The question is at which biaxial strain in the (111) plane the density of Cr3Si (Pm-3n) reaches 6.966 g/cm³, within 0.020 g/cm³, and PBE calculations in VASP are used to find it. Keep in mind that the available settings are limited to -3.6, -2.4, -1.2 and 0 %.

The first run, at 0 %, gives 6.661 g/cm³. At this point the result is too low. We know that stretching a crystal usually lowers its density, so the search moves to -2.4 %, and that run gives 6.873 g/cm³. Drawing a straight line through the two most recent points puts the target near -3.5 %, so the next run is at -3.6 %, the closest setting available, and it yields 6.979 g/cm³. That is within the tolerance of the target, so the search stops here.